The task is to find the biaxial strain in the (001) plane at which the volume per atom of In2CdO4 (spinel) reaches 13.744 Å³, within 0.010 Å³. This is determined by calculations with PBEsol in Quantum ESPRESSO 7.5. Calculations are available only at the following settings: -1.5, -0.75, 0, +0.75 and +1.5 %.

Run 1 at 0 % gives 13.812 Å³. Given that the present value is too high and that stretching a crystal usually gives it more volume, the appropriate next setting is -0.75 %. It gives 13.745 Å³. The result is within the tolerance, so no further runs are needed. Total: two runs.